Finding the strain along [010] under uniaxial stress at which Na2SeO4 (Cmcm) reaches a target uniaxial stress

The aim of this numerical experiment is to find the strain along [010] under uniaxial stress at which the uniaxial stress of Na2SeO4 (Cmcm) reaches −0.946 GPa, within 0.100 GPa, using r2SCAN calculations in VASP 6.6.1. Within the present set of calculations, the setting can take only the values -1.5, -0.75, +0.75 and +1.5 %, and values in between are not accessible.

At −0.75 %, the starting point of the search, the result is −0.353 GPa.

As the current result is too high and more stretching needs more tensile stress, the search continues on the side this indicates, with −1.5 %. That run gives −0.995 GPa. With this value inside the tolerance, the search is complete after two runs.